This entry seeks the biaxial strain in the (001) plane at which CsCdIF2 (Pmmm) has a mean nearest-neighbour distance of 2.647 Å. A deviation of 0.001 Å is accepted. The runs use PBE+D3(BJ) in CP2K. Only the settings -1, -0.5, 0, +0.5 and +1 % are available for runs.

Starting at 0 % gives a value of 2.650 Å. The value so far is too high. It is known that stretching a crystal usually moves its atoms apart. The next setting is chosen on the side this points to. That setting is -1 %. It gives 2.641 Å. A straight line through the last two runs reaches the target at about -0.33 %. The nearest available setting is -0.5 %. It gives 2.646 Å. This lies within the tolerance, and the search ends.